The goal is the biaxial strain in the (001) plane at which Pb4SeS3 (Cmmm) has a strain normal to the plane of -1.14 %, to within 0.20 %. Each run uses PBE in the unnamed code. The available settings are -3, -1.5, +1.5 and +3 %. No others can be computed.

Start at +3 %. This gives -2.12 %. Current value: too low. Because a crystal that is stretched in a plane usually gets thinner across it, we move to -1.5 %. Result: 1.14 %.

By a linear estimate, the target lies at about +1.6 %. The closest available setting is +1.5 %, and it gives -1.08 %. With -1.08 %, the run at +1.5 % meets the target of -1.14 %. In total, three runs were needed.

All runs described above appear below, in order.

| strain (%) | normal strain (%) |
|---|---|
| 3 | -2.12 |
| -1.5 | 1.14 |
| 1.5 | -1.08 |